In search of the right pressure: the electronic permittivity of MoS2 (P6_3/mmc)

At which pressure does the electronic permittivity of MoS2 (P6_3/mmc) reach 14.48, within 0.08? Calculations with PBE+D3(BJ) in VASP are used to answer this question. Within this study, a crystal can be computed at 0, 2, 4 and 8 GPa only.

The first run, at 0 GPa, gives 12.74. The search began at the very edge of the available settings, and that first result fell short. The next step was therefore 4 GPa, and it produced 13.72. A linear estimate from the two most recent results points to roughly 7.1 GPa. The closest setting that can be used is 8 GPa, and it yields 14.44. The result falls within the tolerance, which concludes the search.